This search covers 13 crystals that contain barium. The target is a formation energy of −3.5608 eV/atom, within 0.1000 eV/atom. r2SCAN calculations in GPAW 26.7.0 are run for one candidate at a time.

The mean nearest-neighbour distance of each candidate is known from earlier calculations. The values are listed below.

```
candidate	mean nearest-neighbour distance (Å)
Ba2HfTiO6 (P4mm)	2.15
BaInP (P6_3/mmc)	2.99
BaSrSn2S6 (Imm2)	2.65
Ba3SrCa2Mo2O12 (P-4m2)	2.15
BaO (rock salt)	2.79
BaSrHfTiO6 (F-43m)	2.16
Ba2Na2CS (P-6m2)	2.82
BaLaAuSi3 (Amm2)	2.71
Ba2ScTaO6 (Pmm2)	2.16
Ba3ZrTi2O9 (P4mm)	2.16
Ba2PtGe3 (P6/mmm)	2.77
BaPdTe (I4_1md)	2.99
BaPbO3 (cubic perovskite)	2.32
```

Earlier results indicate a rule for crystals that contain barium. Those with a larger mean nearest-neighbour distance mostly show a higher formation energy. The search relies on this rule.

The search begins with BaSrSn2S6, which gives a formation energy of −1.2082 eV/atom.

This is too high. A crystal with a smaller mean nearest-neighbour distance is next: Ba2HfTiO6, with 2.15 Å. It gives −3.5031 eV/atom.

The tolerance is met by this crystal. The search took two runs in total.